The question is at which number of layers the minimum direct gap of SnS2 (CdI2 type) reaches 1.744 eV, within 0.009 eV. I answered it with LDA calculations in GPAW 26.7.0. These runs start from structures that had already been relaxed with PBE+D3(BJ). The set of possible settings is fixed: 1, 2, 3 and 5 layers.

The first run is at 2 layers and gives 1.630 eV. This falls short of the target. A second run at 5 layers is needed to see which way to move, and it gives 1.559 eV. Since the result moved the wrong way, the search turns around to 1 layer. The value there is 1.744 eV. The value is acceptably close to 1.744 eV, so no further runs are needed.